We look for the number of layers at which WS2 (R3m) has a band gap of 1.657 eV. A deviation of up to 0.050 eV is accepted. Each run is an HSE06@PBE calculation with GPAW. We did not relax the structures again here. They had already been relaxed with PBE+D3(BJ). Runs can be done at 1, 2, 3 and 4 layers and nowhere else. Any answer has to come from one of these settings.

We start at 2 layers. The result is 1.900 eV.
The value is above the target. To find the direction, a second run is made at 3 layers. The result is 1.635 eV.
The result falls within the tolerance. The search is done, with two runs in total.